Matching a target volume per atom of TaAlO4 (C2/m) through adjustment of the biaxial strain in the (001) plane

At which biaxial strain in the (001) plane does the volume per atom of TaAlO4 (C2/m) come to 11.8 Å³, within a tolerance of 0.1 Å³? Calculations with PET-OMAD-S, carried out in UPET, are used to answer this. Runs were possible at -3.6, -2.4, -1.2 and 0 % only, and the discussion below is confined to these settings.

Beginning at −1.2 %, the first run returns 11.6 Å³.

At 0 %, the calculation gives 11.8 Å³. This setting was selected because the preceding value was too low and because stretching a crystal usually gives it more volume.

As this value is within the tolerance of the target, the search is concluded, having required two runs in total.